Dependence of the minimum direct gap of LuVO4 (I4_1/amd) on strain along [001] under uniaxial stress

The strain along [001] under uniaxial stress required for LuVO4 (I4_1/amd) to have a minimum direct gap of 2.87 eV, within a tolerance of 0.01 eV, is found through a series of PBE calculations in CP2K. Calculations are available only at the settings 0, +1.5, +3 and +4.5 %.

The opening run is made at +1.5 % and gives 2.82 eV. To learn which way to move from a value below the target, a second calculation is carried out at +4.5 %. It gives 2.76 eV.

Following a straight line through the two latest results leads to about −1.0 %. The nearest setting, 0 %, produces 2.87 eV. The target of 2.87 eV is thereby met within the tolerance, and the search ends after three runs.

All runs described above appear in the table below, in the order of their execution.

\begin{tabular}{lr}
\hline
strain (\%) & minimum direct gap (eV) \\
\hline
1.5 & 2.82 \\
4.5 & 2.76 \\
0 & 2.87 \\
\hline
\end{tabular}